The aim of this part is to find the thickness of a film with (110) faces at which the electron affinity of InAs (zinc blende) reaches 4.344 eV, to within 0.040 eV, using PBE calculations in the unnamed code. Only the settings 4.4, 8.8, 13.1 and 17.5 Å were available for the runs.

The search begins at 8.8 Å, where the result is 4.119 eV.
Because the value is too low and the direction is not yet known, the next run was made at 13.1 Å, and it gives 4.360 eV.
This meets the target of 4.344 eV within the tolerance, which brought the search to an end.